We look for the biaxial strain in the (110) plane that gives Cd2SiSnP4 (I-4) a volume per atom of 24.18 Å³, to within 0.07 Å³, using mBEEF in VASP. We can run the calculations only at -2.4, -1.2, 0, +1.2 and +2.4 %.

We begin with 0 %, which yields 23.35 Å³.

The current value is too low. Because stretching a crystal usually gives it more volume, the search continues with +1.2 % and gets 23.73 Å³.

Drawing a straight line through the last two points puts the target near +2.6 %. At +2.4 %, the nearest option, we obtain 24.13 Å³.

The result falls within the tolerance, and the search ends.